The question is which of 10 crystals that contain aluminium has an effective hole mass of 1.0 mₑ, within 0.1 mₑ. I calculated candidates one at a time using AM05 in Quantum ESPRESSO. Structure relaxation was done earlier with PBEsol, and I kept those structures here. From earlier calculations I have the band gap for every candidate:

| candidate | band gap (eV) |
|---|---|
| Li3AlH6 (R-3) | 3.4 |
| YAlO3 (Imma) | 4.4 |
| YAl2GaN4 (P-42m) | 1.8 |
| Al2GaSb3 (Imm2) | 0.8 |
| AlGa4P5 (R3m) | 1.5 |
| Al2GaInN4 (P-42m) | 1.9 |
| ScAl2GaN4 (P-42m) | 2.9 |
| AlInS3 (P6_3/mmc) | 1.1 |
| AlInAsP (R3m) | 0.8 |
| YAl2InO6 (R32) | 2.3 |

Earlier results for crystals that contain aluminium show that those with a larger band gap mostly have a larger effective hole mass. I used this to guide the choice.

The search starts at AlInAsP, whose effective hole mass is 0.2 mₑ. Too low. I moved to Al2GaInN4, whose band gap is larger at 1.9 eV, and got 0.5 mₑ. Drawing a straight line through the last two results points to a band gap near 3.7 eV. I ran Li3AlH6, with 3.4 eV, and got 1.0 mₑ. That matches the target of 1.0 mₑ within the tolerance, so this crystal is the one, found after three runs.